## Finding the biaxial strain in the (001) plane that gives NiSi (Pnma) a target density

This search looks for the biaxial strain in the (001) plane that brings the density of NiSi (Pnma) to 5.910 g/cm³ within 0.006 g/cm³, using SevenNet 0.13.0 with SevenNet-l3i5. You can choose from -1.2, 0, +1.2 and +2.4 %. Other settings cannot be run.

The first run, at -1.2 %, gives 5.950 g/cm³.
The result so far is too high. Since stretching a crystal usually lowers its density, the next run moves to 0 %, which gives 5.910 g/cm³.
Since the value is within the tolerance, the workflow stops at this point.